Which of 12 crystals that contain thallium has a bulk modulus of 118 GPa, within 4 GPa? We answer this by calculating the bulk modulus of one candidate after another with SevenNet-l3i5 in SevenNet. Earlier calculations provide the volume per atom of each candidate, listed as follows.

| candidate | structure | volume per atom (Å³) |
|---|---|---|
| AlTlSb2 | P-4m2 | 34.3 |
| AlTlSeS | R3m | 22.8 |
| Tl2CO | P3m1 | 18.9 |
| TlBiSeO | P4/mmm | 23.6 |
| LiTlAg2 | I4/mmm | 19.1 |
| Nb4TlO5F | P4/mmm | 14.0 |
| KTlI2 | P-3m1 | 45.6 |
| GaTlCu2S4 | I-4 | 21.0 |
| Al2TlCuO4 | P-6m2 | 11.8 |
| TlBiSeS | P4/mmm | 27.6 |
| VTl2CS | P-6m2 | 19.1 |
| KTlCl2 | P-3m1 | 34.0 |

Earlier results for crystals that contain thallium link a larger volume per atom to a lower bulk modulus in most cases, and the candidates are chosen accordingly.

We start with Tl2CO, which gives 68 GPa.

This is below the target, so a crystal with a smaller volume per atom is next: Al2TlCuO4, with 11.8 Å³. It gives 144 GPa.

The linear estimate from the last two results places the target near a volume per atom of 14.2 Å³. The closest remaining candidate is Nb4TlO5F, at 14.0 Å³, which yields 118 GPa.

This crystal meets the target, and no further candidates are examined.